This section shows how the share of S replaced by Se needed for a maximum zone-centre vibration frequency of 448 cm⁻¹ in AlWS4 (Cmmm) can be found by calculation. We accept a deviation of 5 cm⁻¹ and use HSE06 in the unnamed code. Only the settings 25, 50, 75 and 100 % are available for the calculations.

The first run, at 100 %, gives 367 cm⁻¹. With the first run at an end of the range and its result too low, the remaining candidates lie on one side. 75 % is run next and gives 406 cm⁻¹. A linear estimate from the last two runs places the target near 48 %. The closest setting we can use is 50 %, and there the result is 434 cm⁻¹. The last step went in the right direction but not far enough, so we go further, to 25 %. This gives 461 cm⁻¹. The search ends without a setting that meets the tolerance. The target of 448 cm⁻¹ lies between the results for 25 % and 50 %, which are neighbouring settings, but neither result is close enough. The closer of the two is 25 %, with 461 cm⁻¹. A straight line between the two results reaches the target at about 37 %.

Each run mentioned in this section appears in the table below, in chronological order.

```json
[
  {"share replaced (%)": 100, "max. vibration at Γ (cm⁻¹)": 367},
  {"share replaced (%)": 75, "max. vibration at Γ (cm⁻¹)": 406},
  {"share replaced (%)": 50, "max. vibration at Γ (cm⁻¹)": 434},
  {"share replaced (%)": 25, "max. vibration at Γ (cm⁻¹)": 461}
]
```